The search covers 13 crystals of space group R3. Target: a band gap of 4.252 eV, within 0.100 eV. Each run is one PBEsol calculation in CP2K for one candidate. Geometry: relaxed with PBE before the calculations shown here. The table below gives the mean atomic mass of all candidates. These values are known beforehand.

| candidate | mean atomic mass (u) |
|---|---|
| MgTi2CdO6 | 32.8 |
| Ta3CoW2Mo3 | 139.7 |
| GaFe3O6 | 33.3 |
| MgZnSn2O6 | 42.3 |
| Mg2SiSnO6 | 29.1 |
| ScFe2BiO6 | 46.2 |
| ZrTiMn2O6 | 34.5 |
| Na2NbPS6 | 36.2 |
| Li2TaOsO6 | 48.1 |
| ScAl2BiO6 | 40.4 |
| Mg2SiGeO6 | 24.5 |
| LuAl2BiO6 | 53.4 |
| ScTi2BiO6 | 44.6 |

In crystals of space group R3, mean atomic mass and band gap mostly move in opposite directions: a higher mean atomic mass goes with a smaller band gap. Earlier results show this, and we use it here. The search begins with Li2TaOsO6, which gives 0.000 eV. The result is below the target. Next: a crystal with a lower mean atomic mass, namely Mg2SiGeO6 (24.5 u). Result: 4.216 eV. This is the crystal we wanted. It took two runs.